What pressure gives AlPt (P2_13) a mean nearest-neighbour distance of 2.5997 Å, within 0.0010 Å? PET-OMat-S calculations in UPET 0.3.1 provide the answer. The choice is limited to 0, 1.5, 3 and 6 GPa, since runs are possible only there.

Starting at 0 GPa, the value is 2.6245 Å. 1.5 GPa comes next and gives 2.6178 Å. It was chosen because the value so far is too high and pressure usually brings the atoms closer together. A straight line through the last two runs reaches the target at about 5.6 GPa. The nearest available setting, 6 GPa, gives 2.5994 Å. That is close enough to 2.5997 Å. The search needed three runs in all.